A worked search: the volume per atom of crystals that contain indium

Which of 10 crystals that contain indium had a volume per atom of 13.0 Å³, within 0.6 Å³? To find out, we calculated the volume per atom of one candidate at a time, using PBEsol in VASP 6.6.1. Before starting, we collected the known mean atomic mass of each candidate in a table.

```json
[
  {"candidate": "Zr2InB", "structure": "P6_3/mmc", "mean atomic mass (u)": 77},
  {"candidate": "Al3InAs3P", "structure": "Cm", "mean atomic mass (u)": 56},
  {"candidate": "InOF", "structure": "R-3m", "mean atomic mass (u)": 50},
  {"candidate": "Al5Ga3In2Sb10", "structure": "Pm", "mean atomic mass (u)": 90},
  {"candidate": "GaIn7Sb2As6", "structure": "Pm", "mean atomic mass (u)": 98},
  {"candidate": "InB5Sb4As2", "structure": "P3m1", "mean atomic mass (u)": 67},
  {"candidate": "AlGaIn6P8", "structure": "Pm", "mean atomic mass (u)": 65},
  {"candidate": "Sc2AlIn5", "structure": "I4/mmm", "mean atomic mass (u)": 86},
  {"candidate": "In2CuAgAu", "structure": "P3m1", "mean atomic mass (u)": 120},
  {"candidate": "Ti3InGe", "structure": "Pm-3m", "mean atomic mass (u)": 66}
]
```

Our choice was guided by earlier results for crystals that contain indium. In those, a higher mean atomic mass had mostly come with a larger volume per atom.

1. The search started with InOF. The calculation gave 11.9 Å³.
2. We were below the target. Following the rule of thumb, we tried AlGaIn6P8, whose mean atomic mass of 65 u is higher. The result was 24.1 Å³.
3. Using a linear estimate from the last two results, we expected the target at a mean atomic mass of about 51 u. Among the remaining candidates, Al3InAs3P was nearest, at 56 u. It gave 23.4 Å³.

The results and the rule behind the search told us that the wanted crystal should have a mean atomic mass between 50 u and 56 u. Since no candidate we had not yet tried lay in that range, we stopped there. Of the crystals we computed, InOF came closest, with a value of 11.9 Å³.